At what strain along [111] under uniaxial stress does the volume per atom of TaC (rock salt) come to 11.175 Å³, within 0.009 Å³? Calculations with rev-vdW-DF2 in VASP will settle this. We should keep in mind that runs can only be made at the following settings: -2, -1, 0, +1 and +2 %.

Starting at 0 %, we find 11.131 Å³.

The value so far is too low. Since stretching a crystal usually gives it more volume, the next setting should lie on the side this indicates, and so we take +2 %, which gives 11.226 Å³.

A straight line through the last two runs reaches the target at about +0.9 %. The nearest available setting is +1 %, and it gives 11.178 Å³.

With this the target of 11.175 Å³ is reached within the tolerance, and the search ends after three runs.